This search looked for a crystal among 12 crystals of space group Cm that contain sulfur with a band gap of 0.20 eV, within 0.05 eV. The band gap was computed one candidate at a time, with PBEsol in Quantum ESPRESSO 7.5. Earlier calculations had given the formation energy for each candidate, as shown in the following table.

\begin{tabular}{lr}
\hline
candidate & formation energy (eV/atom) \\
\hline
Y2Tl2Te3S & -1.1441 \\
Ge4TeSeS2 & -0.2025 \\
Zr5Se3S & -1.2749 \\
Cd2SeS & -0.5868 \\
Hg4TeS3 & -0.1336 \\
ZnCd3Se2S2 & -0.6146 \\
NbVWS8 & -0.4210 \\
Mg4Te2SeS & -1.0436 \\
Zn5CdTe2S4 & -0.6073 \\
ZnCd3S4 & -0.6604 \\
Hg5PbSe4S2 & -0.1893 \\
Tl3AsSeS2 & -0.2810 \\
\hline
\end{tabular}

Among crystals of space group Cm that contain sulfur, a higher formation energy had mostly come with a smaller band gap in earlier results, so this trend was followed when picking candidates.

1. First, ZnCd3S4 was calculated, giving a band gap of 1.19 eV.
2. Since the result was above the target, I moved to a higher formation energy and took Hg4TeS3 (−0.1336 eV/atom). This gave 0.00 eV.
3. The last two results, joined by a straight line, pointed to a formation energy of about −0.2221 eV/atom. The next candidate was therefore Ge4TeSeS2, with −0.2025 eV/atom, and it gave 0.20 eV.

Since this was close enough to 0.20 eV, this crystal was the one looked for and the search ended after three runs.